Among 12 crystals that contain germanium, one is sought whose elastic constant C11 lies within 10.0 GPa of 338.1 GPa. Each candidate is calculated in turn with SevenNet-l3i5 in SevenNet.

The candidates and their mean nearest-neighbour distance, as obtained in earlier calculations, are set out below.

```
candidate    structure  mean nearest-neighbour distance (Å)
Nb2GeC            P3m1                               2.1446
Ni4GeSn          P-6m2                               2.4368
VWGe              I4mm                               2.6715
Si4GeC5            I-4                               1.9070
MgZnAgGe         F-43m                               2.8786
Zr3Co3Si2Ge        P-6                               2.5294
Co3PtSi3Ge          R3                               2.3660
NaYGe2O6        P4/mmm                               2.0263
Hf3Ge3N8          R-3m                               1.9934
VCd2Ge          P4/mmm                               2.8738
Co2Ni2GeSn        P3m1                               2.4302
Zr6NiGe2         P-62m                               2.7726
```

Earlier work on crystals that contain germanium shows that a larger mean nearest-neighbour distance is mostly found together with a lower elastic constant C11, and this is used to direct the search.

1. The calculation of Zr3Co3Si2Ge, as first candidate, yields 219.8 GPa.
2. Below target. Next: Nb2GeC, smaller mean nearest-neighbour distance (2.1446 Å). Result: 138.8 GPa.
3. Deviation from the rule for Nb2GeC: result further from target. The mean nearest-neighbour distance is not all that counts. Search continued. Since the value lies below the target, Si4GeC5 is chosen for its smaller mean nearest-neighbour distance of 1.9070 Å. Its result is 333.1 GPa.

This crystal meets the target of 338.1 GPa, which concludes the search after three runs.